Here 13 gallium-doped crystals that contain oxygen are checked one at a time for a maximum gap near the Fermi level of 1.90 eV, to within 0.10 eV, using LDA in VASP 6.6.1. Here is the change in volume per atom of each candidate, from earlier calculations.

| candidate | crystal structure | defect | change in volume (%) |
|---|---|---|---|
| MgZn2CdO4 | Pm | Ga-doped, cell of 32 atoms | -1.592 |
| SiO2 | I-42d | Ga-doped, +1% biaxial strain in the (001) plane, cell of 24 atoms | 3.053 |
| Mg2ZnO3 | P3m1 | Ga-doped, cell of 36 atoms | 0.887 |
| ScAlO3 | R3c | Ga-doped, cell of 40 atoms | 1.193 |
| SrTiO3 | cubic perovskite | Ga-doped, cell of 40 atoms | 0.009 |
| Si3GeO8 | C2/m | Ga-doped, cell of 36 atoms | 2.278 |
| Mg3Zn2O5 | C2/m | Ga-doped, cell of 30 atoms | 1.838 |
| Ba3ZrHf2O9 | P4/mmm | Ga-doped, cell of 30 atoms | -1.745 |
| TiSiO4 | Cmmm | Ga-doped, cell of 24 atoms | -0.322 |
| La2Si3O9 | P6_3/m | Ga-doped, cell of 28 atoms | 0.160 |
| MgO | P4_2/mnm | Ga-doped, cell of 32 atoms | 0.965 |
| Zn2GeSnO6 | R3 | Ga-doped, cell of 40 atoms | 0.591 |
| GeSn3O8 | Immm | Ga-doped, cell of 24 atoms | -1.732 |

For gallium-doped crystals that contain oxygen, the change in volume per atom and the maximum gap near the Fermi level have mostly risen together in earlier results. So we pick candidates with that in mind. We start with Ga-doped Si3GeO8 and get 4.04 eV. The last result sits above the target. Next comes Ga-doped SrTiO3, with its smaller change in volume per atom of 0.009 %, and it gives 1.89 eV. That matches 1.90 eV within the tolerance, so this is our crystal.